**Locating a crystal with a given mean nearest-neighbour distance among crystals that contain tin**

Here, 12 crystals that contain tin are candidates. One of them should have a mean nearest-neighbour distance of 2.0127 Å, within 0.0500 Å. The candidates are calculated one by one with PET-OMat-S, using UPET. The mean atomic mass of each candidate is available beforehand. It is shown here.

| candidate | structure | mean atomic mass (u) |
|---|---|---|
| Si3SnO8 | Immm | 27.6 |
| HfSn2 | P6_222 | 138.6 |
| Co7Sn4 | P-6m2 | 80.7 |
| ZnCuSn2O6 | Cm | 46.2 |
| InAg6Sn | Fm-3m | 110.1 |
| ZrSnSe4 | Cmmm | 87.6 |
| CsSnI3 | Pnma | 126.5 |
| HfSn3O8 | P2 | 55.2 |
| ZrAl2Sn | Pmm2 | 66.0 |
| Si2GeSn3N8 | Pm | 42.6 |
| MnCo2RuSn2 | P-3m1 | 85.2 |
| Pr2MgSnO6 | P4/mmm | 52.1 |

Earlier results are available for crystals that contain tin. They show that those with a higher mean atomic mass mostly have a larger mean nearest-neighbour distance, and the candidates are chosen accordingly.

The search begins with CsSnI3. It gives 3.3153 Å.

This is too high. So a crystal with a lower mean atomic mass is taken next: Si2GeSn3N8, with 42.6 u. It gives 1.8525 Å.

By a linear estimate, a mean atomic mass of about 51.8 u is needed. The closest remaining candidate is Pr2MgSnO6 (52.1 u). The result is 2.1333 Å.

A straight line through the last two results puts the target at a mean atomic mass of about 48.0 u. Of the crystals left, ZnCuSn2O6 comes nearest, with 46.2 u. It gives 1.9969 Å.

This is the crystal that was looked for, and the search ends.